We want to know at which share of Fe replaced by Ni the formation energy of FeB (Pnma) comes to -0.43 eV/atom, allowing a deviation of 0.01 eV/atom. Calculations with PBEsol in GPAW give the answer. The runs can only be made at the following settings: 0, 25, 50, 75 and 100 %.

The search begins with a run at 50 %, which gives -0.40 eV/atom.
The result lies too high. One point alone does not show the trend, so we add a run at 0 %, which yields -0.43 eV/atom.
This is within the tolerance, so the search ends after two runs.